At which share of Se replaced by S does the lattice parameter b of As2Se3 (C2/m) come to 3.63 Å, within 0.01 Å? This is answered with PBE+D3(BJ) in the unnamed plane-wave code. Values can be obtained at 0, 33.3, 66.7, 83.3 and 100 %, but not in between.

At 33.3 %, the first run gives 3.68 Å. This is above the target. A second run, at 66.7 %, is needed to find the direction. It gives 3.63 Å. This result, 3.63 Å at 66.7 %, meets the target of 3.63 Å. The search needed two runs.